The task is to find the biaxial strain in the (001) plane at which TiO2 (Pnma) has a volume per atom of 16.83 Å³, within 0.02 Å³. I use PBE in Quantum ESPRESSO 7.5 for the calculations. I can only run the calculations at -1.5, 0, +1.5 and +3 %, so the answer must be picked from these settings.

The first calculation is at 0 %. It gives 17.00 Å³. With the value too high, I look at what we know: stretching a crystal usually gives it more volume. This points me to -1.5 %, and that run gives 16.82 Å³. Close enough: the search finishes here, after two runs in total. Exactly 16.83 Å³ would lie at about -1.42 %, interpolating between the runs.